The question is at which biaxial strain in the (100) plane the mean nearest-neighbour distance of Sr2HfNbO6 (I4/m) reaches 2.126 Å, within 0.001 Å. Calculations with PBEsol in VASP are used to answer it. The accessible settings are limited to -2.25, -1.5, -0.75 and 0 %, and the answer is therefore confined to these values.

The first run, at 0 %, gave 2.144 Å. The present result is too high, and because stretching a crystal usually moves its atoms apart, the appropriate side of the range is clear. The next run, at −1.5 %, returned 2.126 Å. The result agrees with the target of 2.126 Å within the tolerance, so no further runs are needed. The search took two runs.